Here, 9 crystals that contain oxygen are candidates, and the task is to find one whose effective hole mass is 0.656 mₑ, within 0.070 mₑ. Effective hole mass is calculated for each in turn with LDA in CP2K. Relaxation of the structures had been done with r2SCAN in advance.

For the candidates, earlier calculations provide the band gap listed here.

| candidate | structure | band gap (eV) |
|---|---|---|
| K2ZrO3 | Pnma | 3.625 |
| Mg3Zn3Cd2O8 | Cm | 0.540 |
| TiGeO3 | Amm2 | 1.846 |
| La2Ti2O7 | Cmc2_1 | 2.746 |
| Zn3GaInO6 | R3m | 0.361 |
| MgZnO2 | P-3m1 | 1.839 |
| Ti2SnPb3O9 | P4mm | 1.557 |
| ScAlO3 | R3c | 4.566 |
| ZnSnO3 | R-3 | 1.325 |

For crystals that contain oxygen, earlier results indicate that the effective hole mass is mostly larger where the band gap is larger, which informs the choice of candidate.

Starting with K2ZrO3, the effective hole mass comes out as 2.421 mₑ. ZnSnO3 follows, as its band gap of 1.325 eV is smaller and the last result was too high. The result is 2.077 mₑ. Too high. Next comes Zn3GaInO6, whose band gap is smaller at 0.361 eV, and it gives 0.508 mₑ. From a linear estimate through the last two results, the target lies near a band gap of 0.452 eV. The closest remaining candidate is Mg3Zn3Cd2O8, at 0.540 eV, giving 0.701 mₑ. The search is complete, since this crystal's result is within the tolerance.